To find which of 10 crystals of space group P-6m2 that contain selenium reaches a mean nearest-neighbour distance of 2.6205 Å to within 0.0100 Å, candidates were calculated in turn using PBE as implemented in SIESTA. The table below gives the known mean atomic mass of every candidate.

```
candidate   mean atomic mass (u)
Na6SeC                     28.62
AlGaIn2Se6                 80.02
Y2Se2S                     73.56
Ti4TeSe3                   69.50
Ag6SeC                     92.28
Na2SeO                     35.24
La2Se2S                    93.56
Nb2SeS                     74.21
Ba2Ag2SeC                  96.90
Li6SeC                     16.58
```

Earlier results for crystals of space group P-6m2 that contain selenium show that those with a higher mean atomic mass mostly have a larger mean nearest-neighbour distance, and this trend guided the choice.

The initial candidate, Ba2Ag2SeC, has a calculated mean nearest-neighbour distance of 2.7817 Å. The result lies above the target, and the search moves to a lower mean atomic mass. For Nb2SeS (74.21 u) the calculation yields 2.5580 Å. Drawing a straight line through the last two points suggests a mean atomic mass of roughly 80.55 u, and AlGaIn2Se6, at 80.02 u, is the closest candidate left. Its value is 2.6211 Å. This crystal is therefore the one that was sought, and the search ended there.